**Finding the thickness of a film with (10-10) faces that gives SiC (NiAs type) a wanted mean nearest-neighbour distance**

We want the mean nearest-neighbour distance of SiC (NiAs type) to come to 2.0071 Å, within 0.0010 Å, by changing the thickness of a film with (10-10) faces. Calculations with PBEsol in SIESTA show when it does. Keep in mind that runs can be done at 4.9, 7.4, 9.9 and 12.4 Å and nowhere in between.

A first run at 9.9 Å gives 2.0012 Å. We are too low, and a single run says nothing about the direction. So we also run at 7.4 Å, which gives 1.9944 Å. The value moved the wrong way. On the other side, at 12.4 Å, it is 2.0076 Å. That meets the target: 12.4 Å gives 2.0076 Å, after three runs.

All runs described so far are collected in the following table in the order of calculation.

```
thickness (Å)  mean nearest-neighbour distance (Å)
9.9                                         2.0012
7.4                                         1.9944
12.4                                        2.0076
```